# A crystal with a chosen formation energy among crystals that contain europium

This search covers 11 crystals that contain europium. The target formation energy is −0.652 eV/atom, within 0.100 eV/atom. Candidates are calculated one after the other with PBEsol in the unnamed code. The candidates and their volume per atom, as known from earlier calculations, are as follows.

| candidate | structure | volume per atom (Å³) |
|---|---|---|
| CsEuGa4H4 | P2/m | 17.0 |
| EuO | rock salt | 15.3 |
| KEuHfNbO6 | P4/nmm | 13.2 |
| SrEu | Cmmm | 44.9 |
| KEuZn5Pd5 | Cmm2 | 17.6 |
| KEuHfMoO6 | F-43m | 12.8 |
| KEuHfNbO6 | F-43m | 13.2 |
| EuSn3 | Cu3Au type | 25.7 |
| EuGaO3 | C2/m | 13.7 |
| EuAlGe | P-6m2 | 22.2 |
| NaEuHfWO6 | F-43m | 12.7 |

The choice uses a trend seen before in crystals that contain europium. Crystals of this kind with a larger volume per atom mostly have a higher formation energy.

EuGaO3 is calculated first. The formation energy is −2.439 eV/atom. Below the target. Next candidate: EuSn3, with a larger volume per atom of 25.7 Å³. Result: −0.596 eV/atom. The result is within the tolerance. This crystal is the answer. The search took two runs.